Finding the biaxial strain in its plane that gives BN (single layer) a chosen ionisation energy

Using PBEsol in VASP, we determine the biaxial strain in its plane at which BN (single layer) attains an ionisation energy of 5.95 eV, to within 0.01 eV. We compute this quantity only at 0, +0.75, +1.5 and +2.25 %.

At 0 %, the calculation yields 5.89 eV.

The search starts at one end of the range, where the value turns out too low. The remaining settings all lie on one side, and the run with +0.75 % returns 5.92 eV.

A linear estimate from the last two runs puts the target near +1.50 %, so we run at +1.5 %, the closest available setting, and obtain 5.95 eV.

With this value inside the tolerance around the target of 5.95 eV, the search concludes.